The biaxial strain in the (001) plane required for Al2WMo (C2/m) to have an in-plane stress of -4.06 GPa, within a tolerance of 0.80 GPa, is found through a series of r2SCAN calculations in VASP 6.6.1. Calculations are available only at the settings -2, -1, +1 and +2 %.

Starting at +2 %, the calculation returns 7.22 GPa. Physical reasoning fixes the next step. The present value is too high, and more stretching needs more tensile stress, so the search continues with +1 %, giving 3.78 GPa.

By a linear estimate through the last two points, the target lies at about -1.3 %. The next run therefore uses -1 % and gives -4.33 GPa. The target of -4.06 GPa is thereby met within the tolerance, and the search ends after three runs.